**Finding the biaxial strain in the (11-20) plane that gives SiO2 (P3_221) a chosen in-plane stress**

Let's find the biaxial strain in the (11-20) plane at which the in-plane stress of SiO2 (P3_221) hits -0.729 GPa, within 0.100 GPa. We use Quantum ESPRESSO 7.5 with PBEsol for each run. The list of possible settings is short: -1.5, -0.75, +0.75 and +1.5 %. Nothing outside that list can be run.

The first run is at +1.5 %, and it gives 1.318 GPa. The value so far is too high. We know that more stretching needs more tensile stress, so the next setting should be on the side this points to. That is +0.75 %, and it gives 0.720 GPa. Putting a straight line through the last two results puts the target at roughly -1.07 %. The closest setting is -0.75 %, and there we get -0.720 GPa. Close enough, so no further runs are needed.

For reference, the table collects all of those runs in sequence.

```
strain (%)  in-plane stress (GPa)
1.5                         1.318
0.75                        0.720
-0.75                      -0.720
```